At which share of Ni replaced by Co does the density of Ni2AuSn (P4/mmm) reach 12.112 g/cm³, within 0.007 g/cm³? We answer this with PET-OMat-S calculations in UPET. We pick the answer from 0, 25, 50, 75 and 100 %, because those are the only settings we can run.

Our first run uses 50 % and returns 12.195 g/cm³. Since the value is too high and one point gives no direction, we add a run at 0 %, which yields 12.112 g/cm³. This meets the target of 12.112 g/cm³: 0 % gives 12.112 g/cm³, after two runs in all.